## Screening crystals of space group I-4 by effective hole mass

Target: an effective hole mass of 1.80 mₑ, within 0.06 mₑ. The candidates are 13 crystals of space group I-4. We run PBE calculations in GPAW 26.7.0, one crystal after another.

Earlier calculations cover the band gap of each candidate. The values are collected in this table.

```
candidate,band gap (eV)
AlGaCu2Te4,0.5
ScHf2TaO8,3.7
AlTlCdTe4,0.5
AlGaCu2Se4,0.4
Al2CuAgS4,1.5
HfSnS4,1.4
ZrGeSn2O8,1.9
AlGaCu2S4,1.0
Li2HgI4,2.1
SiC5N8,0.9
Ag2GePbSe4,0.5
TiCu2PbSe4,0.4
Ga2HgTe4,0.7
```

Among crystals of space group I-4, a larger band gap mostly goes with a larger effective hole mass. This comes from earlier results. It helps us pick the next candidate.

1. We start with AlGaCu2Se4. The result is 0.18 mₑ.
2. Since the value is too low, we look for a larger band gap. Li2HgI4 has 2.1 eV. It gives 0.79 mₑ.
3. The value falls short. ScHf2TaO8 has a larger band gap, namely 3.7 eV. We calculate it and get 1.76 mₑ.

This crystal matches the target within the tolerance. The search is done.